# A search of crystals of space group P31m by elastic constant C13

Among 12 crystals of space group P31m, I searched for one with an elastic constant C13 of 33.25 GPa, within 2.00 GPa. The calculations used PET-OMat-S in UPET, one candidate per run. Each candidate's formation energy is known from earlier calculations, as follows:

| candidate | formation energy (eV/atom) |
|---|---|
| Al3GaB2Sb6 | 0.14 |
| Nb5Mn5Si6 | -0.42 |
| Si5PbC6 | 0.08 |
| Al2GaIn3N6 | -0.45 |
| Al2In3BN6 | -0.35 |
| Y3Al2InN6 | -1.13 |
| Si5Sn | 0.09 |
| Al6AsP2N3 | -0.65 |
| AlIn5N6 | -0.20 |
| Ga3InBi2N6 | 0.17 |
| AlGa5Sb6 | -0.14 |
| Al5GaN6 | -1.31 |

Among crystals of space group P31m, a higher formation energy mostly goes with a lower elastic constant C13. That is what earlier results show. It guided my choice here.

I started with Al3GaB2Sb6, which gives 29.37 GPa. Too low, so I picked Si5PbC6, whose formation energy is lower at 0.08 eV/atom. Its result is 44.66 GPa. That is too high. So the next candidate has a higher formation energy: Si5Sn, at 0.09 eV/atom. It gives 31.95 GPa. That settles it, after three runs in total.